Crystals that contain lutetium: selection by maximum zone-centre phonon frequency without LO shift

This search covers 11 crystals that contain lutetium. The target is a maximum zone-centre phonon frequency without LO shift of 1333.5 cm⁻¹, within 50.0 cm⁻¹, calculated with PET-OMAD-S in UPET 0.3.1 for one candidate at a time.

For each candidate, previous calculations provide the mean nearest-neighbour distance, as shown below.

```
candidate  structure  mean nearest-neighbour distance (Å)
LuNbO4      I4_1/amd                               1.9029
LuInCu2      Heusler                               2.8027
Lu3ZrSe4       Pm-3m                               2.7682
LuYO3           P3m1                               2.2463
LuH2Cl        P6/mmm                               2.2226
LuYTl6        P4/mmm                               3.2858
LuTaS2         P-6m2                               2.5149
LuNi2B2C      I4/mmm                               1.8318
Lu2MgC2        P-3m1                               2.4263
Cs3LuBr6       Fm-3m                               3.0893
RbLuTe2         R-3m                               3.1746
```

Previous calculations on crystals that contain lutetium show a tendency for the maximum zone-centre phonon frequency without LO shift to be lower when the mean nearest-neighbour distance is larger, and this informs the selection. For the first candidate, LuYTl6, the maximum zone-centre phonon frequency without LO shift is found to be 118.3 cm⁻¹. The value lies below the target. The next candidate has a smaller mean nearest-neighbour distance: LuNbO4, at 1.9029 Å, which gives 860.6 cm⁻¹. Since the result is too low, LuNi2B2C is chosen next for its smaller mean nearest-neighbour distance of 1.8318 Å. The result is 1305.0 cm⁻¹. With the target at 1333.5 cm⁻¹, this result is close enough, and the search concludes with this crystal.